Tuning the strain normal to the plane of ZrHfO4 (P2_1/m) by biaxial strain in the (001) plane

Which biaxial strain in the (001) plane gives ZrHfO4 (P2_1/m) a strain normal to the plane of 1.65 %, within 0.20 %? Runs with PBEsol in VASP 6.6.1 are used to find it. Runs are available only at -2, -1, +1 and +2 %.

Starting at -1 %, the calculation gives 0.80 %.

So far the result is too low. Because a crystal that is stretched in a plane usually gets thinner across it, the search moved to -2 %. That run gave 1.62 %.

This is within the tolerance of the target, so the search stops.